The maximum zone-centre phonon frequency without LO shift of WMoSeS3 (P3m1) is calculated at several values of biaxial strain in the (0001) plane with PBE+D3(BJ) in the unnamed code, until it reaches 434.43 cm⁻¹ to within 0.60 cm⁻¹. Runs can be carried out at -1, 0, +1 and +2 %, and nowhere in between.

The search begins at +1 %, which gives 438.70 cm⁻¹.

Too high, but with only one point the direction is unclear. A second run at +2 % gives 434.60 cm⁻¹. As this is within the tolerance around the target, the search ends.